Target: a mean nearest-neighbour distance of 2.5138 Å for Co3Rh2Ir (Cm), within 0.0020 Å. Setting to vary: shear strain between [010] and [001]. Each value is calculated with PET-OMat-S in UPET. Runs are possible only at 0, +2.25, +4.5 and +6.75 %.

Starting at 0 % gives 2.5503 Å. The first run used the setting at one end of the range, and its value came out too high. Only settings on one side remain, so +4.5 % is next. It gives 2.5280 Å. From the last two runs, a linear estimate gives about +7.4 %. The closest setting we can use is +6.75 %. This gives 2.5142 Å. Close enough. The search stops after three runs.